Calculations with PBE in VASP 6.6.1 are used to find the share of Al replaced by Sc that brings the static permittivity of AlN (zinc blende) to 12.4, within 0.2. Calculations can be done at 0, 25, 50, 75 and 100 % and at no other setting.

A first calculation at 0 % yields 8.6.

A value that is too low at the outermost setting leaves a single direction open. The search therefore continues with 50 % and obtains 11.3.

A linear estimate from the last two runs puts the target at about 70 %. The nearest available setting, 75 %, gives 12.3.

The result lies close enough to 12.4, so the search stops after three runs.